How to set the share of Ga replaced by B so that GaP (zinc blende) reaches a chosen lattice parameter a

At what share of Ga replaced by B does GaP (zinc blende) reach a lattice parameter a of 4.93 Å, to within 0.09 Å? Calculations with PBEsol in ABINIT 10.8.3 can settle this. For this one, runs can be done at 0, 25, 75 and 100 % and nowhere in between.

The run at 75 % is the starting point, and it yields 4.77 Å. This falls short of the target. To find out which way to move, the next run is at 25 %, and it comes out at 5.21 Å. This is a case where the available settings are simply too coarse. The results for the neighbours 25 % and 75 % bracket 4.93 Å, but neither is within tolerance. The nearest is 75 %, at 4.77 Å. A straight-line interpolation between the two suggests about 57 %.